## Search among films that contain sulfur for a target electron affinity

Calculations with PBEsol in GPAW 26.7.0 were run on 12 films that contain sulfur, one at a time, to find one whose electron affinity reached 3.34 eV within 0.08 eV. Structures used here came from an earlier relaxation with r2SCAN. For each candidate the band gap had been calculated before. The table gives these values.

```json
[
  {"candidate": "Zn2CdS3(100)", "crystal structure": "Cmc2_1", "film": "17.8 Å", "band gap (eV)": 1.958},
  {"candidate": "KBiS2(11-20)", "crystal structure": "R-3m", "film": "10.4 Å", "band gap (eV)": 1.140},
  {"candidate": "CaSO4(100)", "crystal structure": "Cmcm", "film": "10.5 Å", "band gap (eV)": 5.636},
  {"candidate": "HgGeS(11-20)", "crystal structure": "P3m1", "film": "10.7 Å", "band gap (eV)": 1.023},
  {"candidate": "RbKS3(100)", "crystal structure": "Cmc2_1", "film": "11.0 Å", "band gap (eV)": 1.327},
  {"candidate": "Cd3Se2S(100)", "crystal structure": "Imm2", "film": "4.3 Å", "band gap (eV)": 2.154},
  {"candidate": "HgPbS2(11-20)", "crystal structure": "R3m", "film": "6.1 Å", "band gap (eV)": 1.309},
  {"candidate": "MgCd5SeS5(10-10)", "crystal structure": "P31m", "film": "18.6 Å", "band gap (eV)": 1.550},
  {"candidate": "NaYS2(11-20)", "crystal structure": "R-3m", "film": "7.9 Å", "band gap (eV)": 2.361},
  {"candidate": "ZrSeS(110)", "crystal structure": "Imma", "film": "10.7 Å", "band gap (eV)": 0.553},
  {"candidate": "Pb4TeSe2S(001)", "crystal structure": "C2/m", "film": "21.3 Å", "band gap (eV)": 0.628},
  {"candidate": "Ca3SeS2(11-20)", "crystal structure": "P-6m2", "film": "10.0 Å", "band gap (eV)": 1.976}
]
```

For films that contain sulfur, earlier results showed band gap and electron affinity moving in opposite directions: where the band gap was larger, the electron affinity was mostly smaller. The candidates were chosen accordingly.

1. The first crystal calculated was Pb4TeSe2S(001), with a result of 4.28 eV.
2. Too high, so a crystal with a larger band gap was taken next: Zn2CdS3(100) (band gap 1.958 eV). It gave 4.27 eV.
3. To bring the value down toward the target, a larger band gap was tried: NaYS2(11-20), at 2.361 eV, which gave 2.67 eV.
4. Fitting a straight line to the last two results pointed to a band gap of about 2.192 eV. Next was Cd3Se2S(100), with 2.154 eV, the nearest available. Result: 3.70 eV.

Stopped the search after four runs. The results and the search rule placed the band gap of the wanted crystal between 2.154 eV and 2.361 eV. No remaining candidate had a band gap in that range. The closest was Cd3Se2S(100), with 3.70 eV.